Which of the crystals of space group P-4m2 that contain tellurium has the wanted band gap

The question is which of 8 crystals of space group P-4m2 that contain tellurium has a band gap of 1.6 eV, within 0.1 eV. We calculate the band gap one candidate at a time, with WC in FLEUR MaX-R8.1. The crystal structures were relaxed beforehand with PBEsol.

Each candidate's mean atomic mass is known in advance. Here they are.

\begin{tabular}{lr}
\hline
candidate & mean atomic mass (u) \\
\hline
NaAgHgTe2 & 117.3 \\
HgCdTe2 & 142.1 \\
Cd2TeS & 96.1 \\
ZnBeTe2 & 82.4 \\
MgZnTe2 & 86.2 \\
Zn2TeS & 72.6 \\
ZnPbTe2 & 131.9 \\
MgZnCd2Te4 & 103.1 \\
\hline
\end{tabular}

For crystals of space group P-4m2 that contain tellurium, earlier results suggest that where the mean atomic mass is higher, the band gap is mostly smaller. That points us toward the next candidate. The first candidate is NaAgHgTe2, and its band gap comes out as 0.0 eV. The result falls short of the target. Next comes ZnBeTe2, with a lower mean atomic mass of 82.4 u, and it gives 1.6 eV. With this crystal the target of 1.6 eV is met, and the search ends after two runs.